The task is to determine at which share of O replaced by S the electronic permittivity of MgO (rock salt) comes to 4.628 within 0.100. Each run is a PBEsol calculation in Quantum ESPRESSO. Only the settings 0, 25, 50 and 100 % are open to calculation, so the search proceeds over this list alone.

At 0 %, the starting point, the result is 3.239. The first run sat at the very edge of the available settings, and its value came out too low. That leaves only one direction in which to move, so the next run uses 50 %. The result is 4.632. Since this is close enough to the target of 4.628, no further runs are needed.